The target is a band gap of 1.373 eV, within 0.060 eV, among 9 crystals that contain bismuth. Each candidate is calculated in turn with optB88-vdW, using CP2K 2026.2. Relaxed structures served as input, obtained beforehand with r2SCAN.

Below, the candidates appear with their mean atomic mass, which is known in advance.

| candidate | mean atomic mass (u) |
|---|---|
| Sr6BiPN2 (Fm-3m) | 79.37 |
| LaSn2BiO6 (R-3) | 68.13 |
| Cd2Bi2S4IBr (Cm) | 97.78 |
| InAu2Bi (P-6m2) | 179.44 |
| AuBi (NiAs type) | 202.97 |
| CuBiTeO (P4/nmm) | 104.03 |
| Sr6BiAsN2 (Fm-3m) | 83.76 |
| LiHfTiBiO6 (F-43m) | 53.83 |
| SrBi2O6 (P-31m) | 66.84 |

Earlier results for crystals that contain bismuth show that those with a higher mean atomic mass mostly have a smaller band gap. This guides the choice among the candidates.

1. Starting with CuBiTeO gives 0.000 eV.
2. Since the result falls short of the target, SrBi2O6 follows, its mean atomic mass being lower at 66.84 u. The result is 1.363 eV.

That value meets the target of 1.373 eV, so this crystal is the one looked for.